Which biaxial strain in the (010) plane gives AlGaIn2N4 (Pm) the band gap we want?

I want the band gap of AlGaIn2N4 (Pm) to come to 0.52 eV, within 0.02 eV, and I search for the biaxial strain in the (010) plane that achieves this with LDA calculations in VASP. I took crystal structures that had already been relaxed with PBE. For this exercise, runs are possible at 0, +1, +2 and +3 % only.

At 0 %, the first result is 0.80 eV. Because the first setting was already the last one available in its direction, a value that is too high leaves me with one side to search. I pick +1 % and obtain 0.67 eV.

The linear estimate from the last two runs is about +2.2 %. I use +2 %, the nearest available setting, which gives 0.53 eV. Close enough: the search finishes here, after three runs in total.